At which strain along [001] under uniaxial stress does the mean nearest-neighbour distance of Zn5Te4Se (Cm) reach 2.5662 Å, within 0.0005 Å? Calculations with PBEsol in VASP answer this. Only the values 0, +1, +2 and +3 % can be sampled in the calculations.

A first run at 0 % yields 2.5563 Å. The value so far is too low. We know that stretching a crystal usually moves its atoms apart. The next run therefore used +2 %. It gave 2.5628 Å. A straight line through the last two runs reaches the target at about +3.0 %. The nearest available setting is +3 %, which gives 2.5661 Å. This result lies close enough to the target of 2.5662 Å. The search stops after three runs.